**SrO (rock salt): reaching a target volume per atom by varying the share of Sr replaced by Mg**

Which share of Sr replaced by Mg gives SrO (rock salt) a volume per atom of 15.084 Å³? A result within 0.200 Å³ counts as a hit. Runs are made with PBEsol+D3(BJ) in SIESTA 5.4.2. The calculations can be done only at 0, 25, 50 and 75 %.

We begin with 75 %. This gives 11.720 Å³. The first run used the setting at one end of the range, and its result was too low. Only settings on one side of it are left. The next run uses 50 %. It gives 13.610 Å³. The last two runs give a linear estimate of about 31 %. The nearest available setting is 25 %. There we get 15.175 Å³. The value lies within the tolerance. We stop after three runs.